Out of 9 crystals of space group Pm, we want the one with a formation energy of -0.6134 eV/atom, within 0.0900 eV/atom. Calculations use SevenNet-l3i5+D3(BJ) in SevenNet 0.13.0 and treat one candidate at a time. Before starting, it helps to collect what earlier calculations tell us about the volume per atom of each candidate:

| candidate | volume per atom (Å³) |
|---|---|
| CsNaH2O2 | 18.0 |
| BaSrIClF2 | 25.1 |
| RbNaH2O2 | 15.8 |
| Bi2Sb2Te5Se | 31.7 |
| BaPb3O4 | 19.8 |
| GaInSeS | 25.7 |
| ZrHfSiGeO8 | 10.7 |
| MgZn3O4 | 12.1 |
| KNaH2O2 | 13.3 |

For crystals of space group Pm, earlier results suggest a simple rule: a larger volume per atom usually means a higher formation energy. We let this rule steer the search.

We start with MgZn3O4 and obtain -1.7673 eV/atom.

The result is below target, so BaPb3O4, with a larger volume per atom of 19.8 Å³, is next. It gives -1.5367 eV/atom.

With the value too low, the next choice is GaInSeS, which has a larger volume per atom of 25.7 Å³ and gives -0.5785 eV/atom.

That makes it the crystal we set out to find.